# Determination of the share of Si replaced by Ge at which Si (diamond) attains a specified Debye temperature

Which share of Si replaced by Ge gives Si (diamond) a Debye temperature of 540.7 K, to a tolerance of 10.0 K? Runs with LDA in CP2K settle the question. Results can be obtained at 0, 25, 50, 75 and 100 % and at no other setting.

At 75 %, the starting point, the result is 416.1 K. Since the result is too low and its trend with the setting is not yet known, a further run follows at 100 %, with 374.1 K. A straight line through the last two runs reaches the target at about 1 %. The nearest available setting, 0 %, gives 643.2 K. Since the results at 0 % and 75 % bracket the target, 50 %, which lies between the two, is tried next and gives 471.5 K. Linear estimation from the last two runs suggests 30 %. Taking the nearest available setting, 25 %, one obtains 538.8 K. The setting 25 % gives 538.8 K, which meets the target. In all, five runs were needed.

All runs are summarised in the table below, in chronological order.

| share replaced (%) | elastic Debye temperature (K) |
|---|---|
| 75 | 416.1 |
| 100 | 374.1 |
| 0 | 643.2 |
| 50 | 471.5 |
| 25 | 538.8 |